For LiFeP (P4/nmm), the question is which strain along [110] under uniaxial stress gives a density of 3.905 g/cm³, with a tolerance of 0.007 g/cm³. The runs use PBEsol in GPAW. Calculations are available only at 0, +1.5, +3 and +4.5 %.

Starting at 0 %, the result is 3.962 g/cm³.

So far the value is too high. It is known that stretching a crystal usually lowers its density, and this points to +1.5 % as the next setting. The calculation there gives 3.925 g/cm³.

A straight line through the last two runs reaches the target at about +2.3 %. The nearest available setting is +3 %, which gives 3.888 g/cm³.

No available setting meets the target of 3.905 g/cm³. Its value lies between the results for the neighbouring settings +1.5 % and +3 %, but both miss the tolerance. The nearest is +3 %, at 3.888 g/cm³, and a linear interpolation places the target at about +2.3 %.